# Finding a target band gap in crystals with the zinc-blende structure

This search covers 12 crystals with the zinc-blende structure. The target is a band gap of 3.333 eV, within 0.070 eV, and each candidate gets its own PBE run in FLEUR. Geometries were taken from an earlier relaxation with r2SCAN. The mean atomic mass of each candidate is already known:

| candidate | mean atomic mass (u) |
|---|---|
| InAs | 94.87 |
| AlP | 28.98 |
| AgI | 117.39 |
| InS | 73.44 |
| GaP | 50.35 |
| AlN | 20.49 |
| InSb | 118.29 |
| GaN | 41.87 |
| PdO | 61.21 |
| InP | 72.90 |
| ZnTe | 96.49 |
| BP | 20.89 |

Among crystals with the zinc-blende structure, mean atomic mass and band gap mostly move in opposite directions: a higher mean atomic mass tends to mean a smaller band gap. This guides our choice. For AlP, the first candidate, the band gap is 1.596 eV. This is too low, so we pick a crystal with a lower mean atomic mass: AlN, at 20.49 u. It gives 3.317 eV. AlN meets the target with 3.317 eV. The search took two runs.